Exercise: find the pressure for which the volume per atom of SiC (wurtzite) equals 9.58 Å³ to within 0.04 Å³. We use LDA, as implemented in Quantum ESPRESSO. The calculations are limited to the settings 0, 5, 10, 15 and 20 GPa.

We begin at 0 GPa. The result is 10.14 Å³.

Physics helps here: pressure lowers the volume per atom. The current value is too high. So we move to 10 GPa. Its result is 9.74 Å³.

The linear estimate is 14.0 GPa. Of the available settings, 15 GPa is nearest. It yields 9.56 Å³.

The value matches the target within the tolerance. The search is complete after three runs.